Finding the pressure that gives NbWSi3Ge (Cm) a chosen volume per atom

Target: a volume per atom of 14.302 Å³ for NbWSi3Ge (Cm), within 0.030 Å³, reached by adjusting the pressure. Method: r2SCAN, in GPAW. The possible settings for a run are limited to 0, 2, 4 and 8 GPa, so the answer has to be found among these values.

Starting at 0 GPa, the result is 14.431 Å³. So far the result is too high. It is known that pressure lowers the volume per atom. The search therefore continues with 4 GPa, and the calculation returns 14.149 Å³. Assuming a straight-line dependence through the last two runs, the target would be met at about 1.8 GPa. At 2 GPa, the nearest available setting, the result is 14.286 Å³. The target is reached at 2 GPa, where the calculation gives 14.286 Å³. In all, three runs were made.

All runs of this procedure are summarised in the following table, in chronological order.

| pressure (GPa) | volume per atom (Å³) |
|---|---|
| 0 | 14.431 |
| 4 | 14.149 |
| 2 | 14.286 |